Using PBEsol in VASP, we search for the biaxial strain in its plane that gives TaSnS4 (single layer) a film height of 2.841 Å, within a tolerance of 0.005 Å. In this set of calculations, runs are possible at 0, +1, +2 and +3 % and nowhere in between.

At +3 %, the first result is 2.775 Å. We started at the edge of the range and landed too low. From here the search can only go one way, so we try +1 %. This gives 2.843 Å. This lands close enough to 2.841 Å, and we stop.